This search runs through 10 crystals of space group P3m1 that contain arsenic to find a longitudinal speed of sound of 5.1 km/s, allowing 0.1 km/s. Calculations with SevenNet-0 in SevenNet 0.13.0 are done for one crystal at a time.

Listed below is the mean atomic mass, already available, for each candidate.

| candidate | mean atomic mass (u) |
|---|---|
| B6Sb5As | 62.4 |
| Al3SbAs2 | 58.8 |
| In4As3P | 89.4 |
| In3SbAs2 | 102.7 |
| AlInSbAs | 84.6 |
| CoNiAsP | 55.9 |
| EuSnAsN | 89.9 |
| Al6Sb5As | 70.5 |
| Al4As3P | 45.5 |
| Ga3SbAs2 | 80.1 |

In earlier results for crystals of space group P3m1 that contain arsenic, the mean atomic mass and the longitudinal speed of sound mostly move in opposite directions: a higher mean atomic mass comes with a lower longitudinal speed of sound. The search uses this.

The calculation for Al4As3P, the first candidate, yields 6.0 km/s.

A value above the target calls for a higher mean atomic mass. The choice is B6Sb5As, whose mean atomic mass is 62.4 u, and its result is 5.5 km/s.

A straight line through the two most recent points reaches the target at a mean atomic mass of roughly 75.9 u. The nearest candidate left is Ga3SbAs2, at 80.1 u, and its result is 3.7 km/s.

Joining the last two results by a straight line gives a mean atomic mass of about 66.3 u for the target. Al6Sb5As, whose mean atomic mass is 70.5 u, is the nearest remaining choice and gives 4.4 km/s.

No crystal was found. The mean atomic mass sought lies between 62.4 u and 70.5 u, according to the results obtained and the rule that directed the search. There is no untried candidate within these bounds. Of the crystals computed in four runs, B6Sb5As came closest, with 5.5 km/s.